Goal: among 10 crystals that contain phosphorus, find one whose mean nearest-neighbour distance is 2.47 Å within 0.01 Å. Method: PBE calculations in GPAW, one candidate after another. Below, the candidates are listed together with their mean atomic mass, which is known beforehand.

| candidate | structure | mean atomic mass (u) |
|---|---|---|
| BeAgP | P4/nmm | 49 |
| Nb4Ni3P8 | P-4m2 | 53 |
| Al3AsP2 | Pmn2_1 | 36 |
| Ta2NbP3 | P-6m2 | 91 |
| AuSn2PO6 | Pmm2 | 56 |
| In3Sb2P | I-4m2 | 103 |
| Ga2InSb2P | I-4m2 | 88 |
| Zn3BiP | Pmm2 | 87 |
| Al5InAs3P3 | Cm | 47 |
| VCrP2 | Imm2 | 41 |

To decide which candidate to try, we use what is known about crystals that contain phosphorus. Earlier results show that those with a higher mean atomic mass mostly have a larger mean nearest-neighbour distance. The first candidate is AuSn2PO6. Its mean nearest-neighbour distance comes out as 1.92 Å. Too low. Following the rule of thumb, we pick In3Sb2P, with a higher mean atomic mass of 103 u. The result is 2.74 Å. Linear estimate: a mean atomic mass of about 88 u. Nearest candidate left: Ga2InSb2P, with 88 u. Result: 2.61 Å. The value exceeds the target, so a crystal with a lower mean atomic mass comes next. For Zn3BiP, with 87 u, the result is 2.56 Å. The search stops after four runs without a result. According to the results so far and the guiding rule, the mean atomic mass of the wanted crystal should lie between 56 u and 87 u. No candidate left untried lies within this interval. The closest value came from Zn3BiP: 2.56 Å.